A target density among crystals of space group R-3c

Sought: a crystal among 15 crystals of space group R-3c with a density of 5.82 g/cm³, to within 0.20 g/cm³. Calculations use PET-OMat-S in UPET, one candidate after another.

Each candidate comes with a known mean atomic mass:

```json
[
  {"candidate": "Ba6In5N", "mean atomic mass (u)": 117.67},
  {"candidate": "AlInO3", "mean atomic mass (u)": 37.96},
  {"candidate": "CaGeO3", "mean atomic mass (u)": 32.14},
  {"candidate": "SrHfO3", "mean atomic mass (u)": 62.82},
  {"candidate": "Al5Ir", "mean atomic mass (u)": 54.52},
  {"candidate": "AlBO3", "mean atomic mass (u)": 17.16},
  {"candidate": "In2S3", "mean atomic mass (u)": 65.16},
  {"candidate": "CaSiO3", "mean atomic mass (u)": 23.23},
  {"candidate": "CoH3", "mean atomic mass (u)": 15.49},
  {"candidate": "Ga2S3", "mean atomic mass (u)": 47.13},
  {"candidate": "CdCO3", "mean atomic mass (u)": 34.48},
  {"candidate": "Ru2O3", "mean atomic mass (u)": 50.03},
  {"candidate": "Rh2O3", "mean atomic mass (u)": 50.76},
  {"candidate": "YScO3", "mean atomic mass (u)": 36.37},
  {"candidate": "LaScO3", "mean atomic mass (u)": 46.37}
]
```

Among crystals of space group R-3c, a higher mean atomic mass mostly goes with a higher density, according to earlier results. The choice of candidate follows this. The first calculation, for AlBO3, gives 3.50 g/cm³. Since the value is too low, Al5Ir follows, with its higher mean atomic mass of 54.52 u. The result is 5.95 g/cm³. This crystal is the one that was looked for, so the search ends here.